Matching a target volume per atom in Si2GeSn (P-4m2) by varying the biaxial strain in the (001) plane

The target is a volume per atom of 23.830 Å³ for Si2GeSn (P-4m2), to within 0.050 Å³. Runs with PET-MAD-S 1.6 in UPET at different values of the biaxial strain in the (001) plane are used to locate it. Only the settings -2, -1, 0, +1 and +2 % were available for the runs.

At +1 %, the starting point, the result is 24.570 Å³.

With the value too high, the choice of the next setting follows from the fact that stretching a crystal usually gives it more volume. Accordingly, 0 % is tried next, and it yields 24.323 Å³.

A straight line through the last two runs reaches the target at about −2.0 %. The nearest available setting is −2 %, which gives 23.796 Å³.

This lies within the tolerance, which completes the search.